Search among films with (110) faces that contain palladium for a target maximum atomic spin moment

Sought is the crystal among 15 films with (110) faces that contain palladium with a maximum atomic spin moment of 3.5 μB, within 0.1 μB. The maximum atomic spin moment is calculated one candidate at a time with PBEsol in VASP.

The table below lists the density of states near the Fermi level of every candidate, as obtained in earlier calculations.

| candidate | crystal structure | film | DOS within 0.2 eV of the Fermi level (states/eV per atom) |
|---|---|---|---|
| Ni6AuPd(110) | – | 8 Å, Au at the surface | 1.66 |
| Ho2ZnPd(110) | P4/mmm | 5.0 Å | 2.40 |
| MnFeNiPd(110) | P4mm | 3.8 Å | 0.91 |
| Fe2PdPt(110) | Pmmm | 6.5 Å | 0.87 |
| MnFePdSi(110) | F-43m | 4.1 Å | 0.85 |
| Fe3Co5Pd2(110) | – | 10 Å, Pd at the surface | 0.90 |
| InNi6Pd(110) | – | 8 Å, In at the surface | 1.51 |
| Ni5Pd3Pt2(110) | – | 9 Å, Pt at the surface | 1.64 |
| Co3Pd2(110) | I4/mmm | 5.5 Å | 1.22 |
| Ni6PdPt(110) | – | 8 Å, Pt at the surface | 1.75 |
| Mn2CoPd(110) | P4/mmm | 6.2 Å | 0.97 |
| Co2NiPd(110) | Pmmm | 8.3 Å | 1.22 |
| NiPd(110) | P4/mmm | 9.4 Å | 1.68 |
| Fe2PdRu(110) | P4/mmm | 8.4 Å | 1.46 |
| NiCuPd2(110) | – | 8 Å, Cu at the surface | 1.45 |

For films with (110) faces that contain palladium, earlier calculations indicate that the maximum atomic spin moment is mostly smaller where the density of states near the Fermi level is higher. Candidates are selected with this in mind.

The search starts with Ni5Pd3Pt2(110), for which 0.8 μB is obtained.

The result is too low. MnFePdSi(110), whose density of states near the Fermi level is lower at 0.85 states/eV per atom, follows and gives 3.6 μB.

The crystal sought is thus identified after two runs.